Which crystal fits? A target Fermi velocity among crystals of space group P4mm that contain silicon

This search covers 9 crystals of space group P4mm that contain silicon. The goal is a Fermi velocity of 4.35 ×10⁵ m/s, within 0.10 ×10⁵ m/s. Candidates are calculated one at a time with PBE in SIESTA 5.4.2. We start from known values. The table shows the volume per atom of each candidate, taken from earlier calculations.

| candidate | volume per atom (Å³) |
|---|---|
| NiPtSi2 | 13.36 |
| NiPdSiGe | 14.00 |
| Pd2SiGe | 15.40 |
| Pt2SiGe | 15.78 |
| NiPtSiGe | 14.19 |
| NiIrSi2 | 12.91 |
| NiIrSiGe | 13.67 |
| CoNiSiGe | 12.29 |
| NiPdSi2 | 13.16 |

Earlier data on crystals of space group P4mm that contain silicon help here. In these, the Fermi velocity is mostly higher where the volume per atom is larger. This tells us which candidate to try.

We start with NiPtSiGe. The result is 5.97 ×10⁵ m/s. The result is above the target. The next candidate should have a smaller volume per atom. We take NiIrSi2, whose volume per atom is 12.91 Å³. It gives 4.30 ×10⁵ m/s. The tolerance is met. We have found the crystal we were looking for.